Searching crystals that contain manganese for a target longitudinal speed of sound

Target: a longitudinal speed of sound of 6.046 km/s, within 0.080 km/s. Candidates: 8 crystals that contain manganese. Method: PET-OMat-S in UPET, one crystal per run. For each candidate we already have the volume per atom from previous calculations, as listed here:

```
candidate,volume per atom (Å³)
Mn2NiAu (P4/mmm),14.255
MnGa2Ir (P4/mmm),14.093
MnWSeS (P3m1),15.830
MnFe2Co (R3m),10.357
MnCr2Fe (P4/mmm),11.277
Mn2CoNi (Pmmm),10.621
Mn2TeS (P3m1),26.642
Mn4BC (Pbcm),8.694
```

Earlier results for crystals that contain manganese show that those with a larger volume per atom mostly have a lower longitudinal speed of sound. We use this to guide the choice of the next candidate.

The calculation for Mn2NiAu, our first candidate, returns 4.481 km/s.

The result falls short, so we pick Mn4BC, with a smaller volume per atom of 8.694 Å³. Its result is 7.099 km/s.

According to a straight line through the two most recent results, the target corresponds to a volume per atom of about 10.931 Å³. The candidate closest to this value is Mn2CoNi, with 10.621 Å³, and it produces 6.101 km/s.

That result is within the tolerance, so this crystal is the one sought.